Tuning the c-axis product of resistivity and mean free path of In (I4/mmm) by pressure

Question: at which pressure does the c-axis product of resistivity and mean free path of In (I4/mmm) come to 7.370 ×10⁻¹⁶ Ω m², within 0.006 ×10⁻¹⁶ Ω m²? I answer it with PBEsol calculations in the unnamed code. I can only run the calculation at 0, 0.5, 1 and 1.5 GPa.

First run, at 0 GPa: 7.515 ×10⁻¹⁶ Ω m².

I started at one end of the available settings and the value was too high. Every remaining setting lies on one side. With 0.5 GPa the value is 7.459 ×10⁻¹⁶ Ω m².

Drawing a straight line through the last two results, I expect the target at about 1.29 GPa. At 1.5 GPa, the nearest setting, the result is 7.367 ×10⁻¹⁶ Ω m².

This is close enough to 7.370 ×10⁻¹⁶ Ω m². The search ends after three runs.